At which biaxial strain in the (110) plane does the in-plane stress of Ba2SnPbO6 (Fm-3m) reach −4.491 GPa, within 0.400 GPa? We answer this with PBEsol calculations in GPAW 26.7.0. We can only run the calculation at -1.6, -0.8, +0.8 and +1.6 %. No other settings are available.

The first run, at +0.8 %, gives 2.047 GPa. So far the result is too high. Because more stretching needs more tensile stress, the next setting is −0.8 %. It gives −2.209 GPa. By a straight line through the last two runs, the target lies near −1.66 %. The nearest setting is −1.6 %. It yields −4.588 GPa. The value matches −4.491 GPa within the tolerance, and no further run is needed.

The runs are summed up in the table that follows. They appear in the order in which they were made.

```
strain (%)  in-plane stress (GPa)
0.8                         2.047
−0.8                       −2.209
−1.6                       −4.588
```